Which of the crystals of space group Pn-3m has the wanted volume per atom

Using Quantum ESPRESSO 7.5 with LDA, the volume per atom is calculated for one of 10 crystals of space group Pn-3m after another, until one comes within 0.600 Å³ of 28.044 Å³.

The table below gives the known mean atomic mass for each candidate.

| candidate | mean atomic mass (u) |
|---|---|
| Ag2S | 82.6 |
| Ni2SiGe3 | 60.6 |
| Na2O | 20.7 |
| Cu2O | 47.7 |
| Ba2Cl3F | 66.7 |
| Ba2ClF3 | 61.2 |
| Na3LiO2 | 18.0 |
| Sr2ClF3 | 44.6 |
| In2O | 81.9 |
| Ag2Se | 98.2 |

For crystals of space group Pn-3m, earlier results point to a simple pattern: the mean atomic mass and the volume per atom tend to rise together. A higher mean atomic mass mostly means a larger volume per atom, and the choice follows from that.

1. The search starts with Cu2O, which gives 12.086 Å³.
2. The value falls short, so the search turns to Ag2Se, whose mean atomic mass is higher at 98.2 u. Its result is 27.922 Å³.

The result falls within the tolerance, so this crystal is the answer and no more candidates need checking.